### Setting the band gap of ZnCd5S6 (R3) by varying the biaxial strain in the (0001) plane

For ZnCd5S6 (R3), we look for the biaxial strain in the (0001) plane that brings the band gap to 2.56 eV, within 0.01 eV. The runs are done with GLLB-SC in GPAW. Before these calculations, all structures were relaxed with a different method, PBEsol. Runs can only be done at -3, -2, -1 and 0 %. Nothing in between is available.

We start at −2 % and obtain 2.52 eV.

The value is below the target. To find the direction, a second run is made at −1 %, giving 2.56 eV. The target of 2.56 eV is met within the tolerance, and the search finishes after two runs.